To find a maximum zone-centre phonon frequency without LO shift of 513.13 cm⁻¹, within 10.00 cm⁻¹, among 12 crystals of space group P-4m2, we evaluate the candidates one at a time with MACE-MPA-0+D3(BJ) in MACE 0.3.16. Previous calculations fix the bulk modulus of every candidate. The table below gathers these results.

| candidate | bulk modulus (GPa) |
|---|---|
| AlTlSb2 | 52 |
| LiInSe2 | 38 |
| KTiCuN2 | 85 |
| YAlN2 | 133 |
| YScN2 | 125 |
| YGaN2 | 117 |
| Al3BP2N2 | 134 |
| GaAlSb2 | 58 |
| GaIn3Bi2As2 | 50 |
| AlInP2 | 92 |
| NaTiCuN2 | 74 |
| GaIn3As2P2 | 66 |

Earlier results indicate that, within crystals of space group P-4m2, the maximum zone-centre phonon frequency without LO shift is mostly higher where the bulk modulus is higher. This trend guides the selection.

A calculation for YScN2, the first candidate, yields 573.82 cm⁻¹. The value lies above the target, and YGaN2, with a lower bulk modulus of 117 GPa, comes next. The calculation yields 576.21 cm⁻¹. For YGaN2, the value moves the wrong way despite its bulk modulus, which shows the limits of the rule of thumb. The search continues. Since the value is too high, the search moves to KTiCuN2, whose bulk modulus is lower at 85 GPa. Its result is 503.58 cm⁻¹. With this result, the search has found the crystal it looks for.